At which strain along [110] under uniaxial stress does the volume per atom of GaN (zinc blende) come to 11.459 Å³, within 0.010 Å³? We answer this with calculations using PET-OMat-S+D3(BJ) in UPET 0.3.1. The settings available for the runs were -1.6, -0.8, 0, +0.8 and +1.6 %, and no others.

The first run, at 0 %, gives 11.511 Å³. The value so far is too high. Since stretching a crystal usually gives it more volume, the next setting should lie on the side that corrects this, so we try −0.8 %, which gives 11.463 Å³. With this result inside the tolerance, we can stop the search.